Locating a specified electron affinity among films with (010) faces

Candidates: 13 films with (010) faces. The electron affinity of each is calculated in turn with revPBE in GPAW until one reaches 4.42 eV within 0.10 eV. The crystal structures were relaxed beforehand with a different method, PBEsol.

For each candidate, band gap is already available from earlier calculations:

| candidate | crystal structure | film | band gap (eV) |
|---|---|---|---|
| HfO2(010) | P2_1/c | 7.7 Å | 1.814 |
| GaIn2AsP2(010) | Imm2 | 8.2 Å | 1.090 |
| TiGeO4(010) | Cmmm | 12.9 Å | 1.433 |
| YNbO4(010) | P2/c | 10.8 Å | 3.222 |
| Al2SiGeO7(010) | Cm | 11.8 Å | 3.069 |
| Al3SbAsP(010) | Cm | 8.2 Å | 1.088 |
| Si2GeN4(010) | P2_1/m | 4.4 Å | 0.759 |
| Ga2InP3(010) | Imm2 | 17.7 Å | 0.939 |
| SiO2(010) | Pna2_1 | 10.6 Å | 3.959 |
| ZrHfO4(010) | Pmmn | 5.4 Å | 2.519 |
| Li2AgCl3(010) | Immm | 7.9 Å | 3.153 |
| Na2CuF4(010) | P2_1/c | 13.8 Å | 1.137 |
| Al3Ga2AsP4(010) | Cm | 3.9 Å | 2.100 |

Guide for films with (010) faces: a larger band gap mostly means a smaller electron affinity, according to earlier results.

1. Al3Ga2AsP4(010) is calculated first. Its electron affinity is 3.49 eV.
2. To raise the value, a crystal with a smaller band gap is taken: Na2CuF4(010), at 1.137 eV. Its result is 3.97 eV.
3. Since the value falls short of the target, Si2GeN4(010) is chosen next for its smaller band gap of 0.759 eV. Result: 5.02 eV.
4. A straight line through the last two results places the target at a band gap of about 0.975 eV. Of the remaining candidates, Ga2InP3(010) is nearest, at 0.939 eV, and gives 4.28 eV.

The band gap window set by the results and the search rule, 0.759 eV to 0.939 eV, contains no untried candidate, so the search ends without a match. The closest result was for Ga2InP3(010), which gave 4.28 eV.